# Selecting from crystals of three elements by effective electron mass

Which of 10 crystals of three elements has an effective electron mass of 0.46 mₑ, within 0.02 mₑ? The effective electron mass is calculated for one candidate at a time with PBE+U in the unnamed code. Values of the minimum direct gap, known from earlier calculations, are listed for all candidates below.

```
candidate,minimum direct gap (eV)
HfGeO4 (Cmmm),1.50
HfGeO4 (P-42_1m),2.28
ZrGeO4 (Cmmm),1.32
SnSiO4 (F-43m),2.79
SiGeO4 (F-43m),4.04
HfGeO4 (F-43m),4.46
Mg7ZnSe8 (Cmmm),1.24
TiSiO4 (F-43m),4.33
HfGeO4 (P-4m2),1.03
ZrSiO4 (F-43m),4.89
```

Among crystals of three elements, a larger minimum direct gap has in earlier results mostly gone together with a larger effective electron mass. The search makes use of this tendency.

The search starts with HfGeO4 (P-4m2), and the result is 0.24 mₑ. The last value being too low, ZrGeO4 follows, with a larger minimum direct gap of 1.32 eV. It returns 0.36 mₑ. From the last two results, a straight line indicates a minimum direct gap of roughly 1.56 eV. HfGeO4 (Cmmm), whose minimum direct gap of 1.50 eV is nearest among those left, gives 0.32 mₑ. The result for HfGeO4 (Cmmm) moved away from the target, contrary to the rule of thumb, so minimum direct gap is not all that matters. The search continues. Being too low, the last result points to a larger minimum direct gap. SnSiO4, with 2.79 eV, is calculated next and gives 0.47 mₑ. This candidate satisfies the target within the tolerance, which completes the search after four runs.